Among 10 crystals that contain fluorine, we look for an effective hole mass of 2.641 mₑ within 0.090 mₑ, computing each candidate with LDA in FLEUR MaX-R8.1. A relaxation with PBEsol precedes these calculations and fixes the structures.

Before the search starts, we list the band gap of each candidate from earlier calculations.

| candidate | band gap (eV) |
|---|---|
| Li4Cl3F (Pm-3m) | 5.558 |
| KSnF3 (cubic perovskite) | 1.475 |
| SrClF (P4/nmm) | 5.584 |
| K2HgF4 (I4/mmm) | 1.720 |
| Ba3SrF8 (Pm-3m) | 6.287 |
| Ba2IBrF2 (P4mm) | 4.087 |
| CsPbF3 (cubic perovskite) | 2.539 |
| KPbF3 (cubic perovskite) | 2.572 |
| BaCdAsF (P4/nmm) | 0.835 |
| BaSr3F8 (Pm-3m) | 6.308 |

Earlier results indicate that, among crystals that contain fluorine, the effective hole mass is mostly larger when the band gap is larger. We let this guide the search. The first candidate is KSnF3, and its effective hole mass comes out as 0.209 mₑ. This is too low, so we take a crystal with a larger band gap next: BaSr3F8, whose band gap is 6.308 eV. It gives 2.589 mₑ. With its value inside the tolerance around the target of 2.641 mₑ, this crystal completes the search after two runs.